The task: find one of 13 crystals with the rock-salt structure whose mean nearest-neighbour distance is 2.1237 Å, within 0.0400 Å. We calculate candidates one by one with r2SCAN+rVV10 in VASP 6.6.1. For all candidates the mean atomic mass is known in advance. Here it is:

```
candidate  mean atomic mass (u)
LaN                          76
YN                           51
LuN                          94
YSe                          84
LaAs                        107
ZnO                          41
MgTe                         76
AlN                          20
KH                           20
VO                           33
SnO                          67
ZrSi                         60
CaSe                         60
```

Among crystals with the rock-salt structure, a higher mean atomic mass mostly goes with a larger mean nearest-neighbour distance, as earlier results show. This guides our next pick.

AlN goes first. It gives 2.0150 Å. Below the target. Next comes VO, with a higher mean atomic mass of 33 u. It gives 2.0822 Å. The linear estimate gives a mean atomic mass of about 41 u. Of the crystals left, ZnO lies nearest, at 41 u. We get 2.1324 Å. This crystal fits the target of 2.1237 Å. We end the search here.